For GeSe (single layer), we search for the biaxial strain in its plane that gives an effective hole mass of 0.23 mₑ within 0.01 mₑ. The calculations use PBE in VASP. Calculations are possible at 0, +0.75, +1.5 and +3 % and at no intermediate or further settings.

We start at 0 % and obtain 0.20 mₑ. A first result below the target at the outermost setting leaves only one direction open. The search therefore turns to +0.75 % and finds 0.23 mₑ. This lies within the tolerance of the target, so the search ends.